CaS (rock salt): the strain along [001] under uniaxial stress for a given volume per atom

The task is to find the strain along [001] under uniaxial stress at which CaS (rock salt) has a volume per atom of 22.91 Å³, within 0.03 Å³. The calculations use r2SCAN+rVV10 in VASP. The available settings are limited to -2, -1, 0, +1 and +2 %.

A first calculation at +1 % yields 23.07 Å³.

So far the value is too high. It is known that stretching a crystal usually gives it more volume. This points to -1 % as the next setting. The result is 22.73 Å³.

Joined by a straight line, the last two runs reach the target at about +0.1 %. So the next run is at 0 %, the nearest setting available. It gives 22.90 Å³.

This is within the tolerance. The search ends.